Among 13 crystals of space group I-42m, we want one whose maximum zone-centre phonon frequency without LO shift is 392 cm⁻¹, within 10 cm⁻¹. The maximum zone-centre phonon frequency without LO shift comes from PET-OMAD-S calculations in UPET 0.3.1, one crystal at a time.

Earlier calculations give the mean nearest-neighbour distance of each candidate. The table lists them.

| candidate | mean nearest-neighbour distance (Å) |
|---|---|
| TiZnCu2S4 | 2.274 |
| Cu2HgPbTe4 | 2.633 |
| CaRu4Sn6 | 2.648 |
| SrCu2SiS4 | 2.280 |
| In4SbAs3 | 2.661 |
| Cu2HgCl4 | 2.317 |
| InCd2AgSe4 | 2.613 |
| Rb3TaO8 | 1.863 |
| Hf3TiS8 | 2.417 |
| CdAg2GeTe4 | 2.684 |
| In4BiP3 | 2.592 |
| Mg2AlAgSe4 | 2.469 |
| Al4Sb3As | 2.551 |

Earlier results for crystals of space group I-42m show a pattern. Those with a larger mean nearest-neighbour distance mostly have a lower maximum zone-centre phonon frequency without LO shift. This guides our choice.

For CdAg2GeTe4, the first candidate, the maximum zone-centre phonon frequency without LO shift is 215 cm⁻¹. This is too low. So we pick a crystal with a smaller mean nearest-neighbour distance: Mg2AlAgSe4, with 2.469 Å. It gives 344 cm⁻¹. From the last two points, a straight line suggests a mean nearest-neighbour distance near 2.389 Å. We take Hf3TiS8, which has 2.417 Å. The result is 403 cm⁻¹. The target was 392 cm⁻¹. Based on the results and the rule behind the search, the mean nearest-neighbour distance of the wanted crystal should lie between 2.417 Å and 2.469 Å. No candidate left to try has a mean nearest-neighbour distance there. The nearest value came from Hf3TiS8: 403 cm⁻¹.